# Selection among crystals that contain molybdenum by density

We sought, among 10 crystals that contain molybdenum, one with a density of 11.305 g/cm³, within 0.200 g/cm³. The density was calculated for one candidate at a time, using PET-MAD-S 1.6 in UPET 0.3.1.

For every candidate, the mean atomic mass is available beforehand, as listed below.

| candidate | structure | mean atomic mass (u) |
|---|---|---|
| La2VMoN4 | P-6m2 | 60.09 |
| HfMo2N3 | C2/m | 68.74 |
| NbW2Mo2 | Fmmm | 130.50 |
| TaMoAs3 | C2/m | 100.33 |
| Nb5MoN6 | P-31m | 53.71 |
| MoP2 | P6_3/mmc | 52.63 |
| WMo2N3 | P-6m2 | 69.63 |
| W2Mo2BP | P2_1 | 100.23 |
| WMo2 | Fmmm | 125.25 |
| Nb2Mo2CO3 | P3m1 | 54.72 |

The choice of the next candidate was based on earlier results for crystals that contain molybdenum, in which a higher mean atomic mass mostly accompanies a higher density.

The first candidate, Nb2Mo2CO3, gives a density of 8.501 g/cm³.

The result falls short of the target. Moving to a higher mean atomic mass, we calculated W2Mo2BP (100.23 u) and obtained 11.862 g/cm³.

With the value above the target, we turned to WMo2N3, whose mean atomic mass is lower at 69.63 u, giving 11.430 g/cm³.

This crystal is therefore the one sought, and the search ended after three runs.